**Selection of a crystal by maximum zone-centre phonon frequency without LO shift among crystals of space group I-4 that contain phosphorus**

To identify a crystal with a maximum zone-centre phonon frequency without LO shift of 349.97 cm⁻¹ (tolerance 30.00 cm⁻¹) among 11 crystals of space group I-4 that contain phosphorus, candidates were calculated sequentially with PBEsol in the unnamed code.

Values of volume per atom for each candidate, from earlier calculations, are listed below.

| candidate | volume per atom (Å³) |
|---|---|
| Al5AsP4 | 20.91 |
| In5As4P | 27.61 |
| MgCdSi2P4 | 20.81 |
| MgCdSn2P4 | 24.93 |
| Al4GaP5 | 20.40 |
| Cd2SiSnP4 | 22.91 |
| Zn2SiGeP4 | 19.19 |
| BPO4 | 10.65 |
| ScPO4 | 21.65 |
| CuAg2PS4 | 19.26 |
| In5AsP4 | 25.91 |

Earlier results for crystals of space group I-4 that contain phosphorus show that those with a larger volume per atom mostly have a lower maximum zone-centre phonon frequency without LO shift. This guides the choice of candidates.

Zn2SiGeP4 is calculated first and gives 467.54 cm⁻¹.

Too high. Moving to a larger volume per atom, the next run is Al5AsP4 (volume per atom 20.91 Å³), with a result of 430.43 cm⁻¹.

Fitting a straight line to the last two points, the target corresponds to a volume per atom near 24.64 Å³. MgCdSn2P4, at 24.93 Å³, is the nearest candidate left and yields 359.93 cm⁻¹.

This crystal is the one sought, and the search ends.